The net spin moment per atom of 14 films with (110) faces that contain palladium is calculated one candidate after another with PBE in VASP, until one is within 0.06 μB of 1.78 μB.

The following table gives the mean nearest-neighbour distance of every candidate. These values come from earlier calculations.

```
candidate      crystal structure                     film  mean nearest-neighbour distance (Å)
CePdBi(110)         half-Heusler                    4.9 Å                                 2.75
Ni5Pd2(110)                    –   9 Å, Pd at the surface                                 2.48
MnCoNiPd(110)               Pmm2                    6.5 Å                                 2.48
Ni3Pd2(110)               I4/mmm                    7.6 Å                                 2.46
Co2Pd7(110)                    –  12 Å, Co at the surface                                 2.59
NiAu2Pd(110)              P4/mmm                    8.3 Å                                 2.67
NiAg2Pd(110)                Pmmm                    4.6 Å                                 2.63
MnCoPd2(110)                Pmmm                    6.7 Å                                 2.61
FeCo2Pd(110)                P4mm                    3.7 Å                                 2.39
Fe3Pd2Pt(110)             P4/mmm                    7.7 Å                                 2.61
Co2PdPt(110)                Pmmm                    6.5 Å                                 2.59
MnCo2Pd(110)                P4mm                    3.9 Å                                 2.41
Ni2Pd7(110)                    –  12 Å, Ni at the surface                                 2.60
NiPdPt2(110)                Pmmm                    8.9 Å                                 2.67
```

Earlier results for films with (110) faces that contain palladium show that those with a larger mean nearest-neighbour distance mostly have a smaller net spin moment per atom. This was used to guide the choice. For the first candidate, Co2PdPt(110), the result is 1.19 μB. Since the value is too low, the next candidate should have a smaller mean nearest-neighbour distance. Ni5Pd2(110) (2.48 Å) is chosen and gives 0.58 μB. The result for Ni5Pd2(110) moved away from the target, against the rule of thumb. The mean nearest-neighbour distance therefore does not determine the result alone. Because the result is too low, FeCo2Pd(110) is calculated next, as its mean nearest-neighbour distance of 2.39 Å is smaller. It gives 1.75 μB. The result matches the target of 1.78 μB, so this is the crystal sought. The search took three runs.